For Al2Cu (I4/mcm), the biaxial strain in the (001) plane is sought at which its mean nearest-neighbour distance comes to 2.534 Å, within 0.001 Å, by means of EAM calculations performed with LAMMPS. Calculations are available only at 0, +0.8, +1.6 and +2.4 %, so the answer can be given only in terms of these settings.

A first calculation at 0 % gives a value of 2.525 Å. It is established that stretching a crystal usually moves its atoms apart. As the value found up to this point is too low, the search continued at +0.8 %, where the calculation gave 2.530 Å. The last two runs, joined by a straight line, suggest that the target lies at about +1.44 %. The next run therefore uses +1.6 %, the nearest setting available, and gives 2.534 Å. The result is thus within the tolerance, which concludes the search after three runs.